Tuning the change in volume per atom of Si5Ge (P3m1) through the pressure

To find the pressure at which Si5Ge (P3m1) attains a change in volume per atom of -1.1 %, within 0.2 %, we performed a series of PBE calculations with GPAW. Since runs are possible only at 1, 2, 3 and 4 GPa, the answer is restricted to these values.

Starting at 2 GPa, we obtain -2.2 %.

As this falls short of the target and the direction of the dependence was not yet known, we made a second run at 1 GPa and obtained -1.2 %.

This is close enough to the target of -1.1 % to fall within the tolerance, which ended the search.